# Worked solution: matching the density of SrCu5 (P6/mmm) by choice of share of Cu replaced by Zn

I want the share of Cu replaced by Zn at which SrCu5 (P6/mmm) has a density of 6.478 g/cm³, to within 0.040 g/cm³. To find it, I run r2SCAN calculations in the unnamed plane-wave code. Only the following settings can be computed: 0, 40, 60, 80 and 100 %.

Starting at 60 %, I get 6.609 g/cm³. The value is above the target. To learn which direction lowers it, I run a second point at 80 % and get 6.454 g/cm³. With this I have met the target of 6.478 g/cm³ after two runs. I estimate by interpolation between the runs that exactly 6.478 g/cm³ corresponds to about 76.9 %.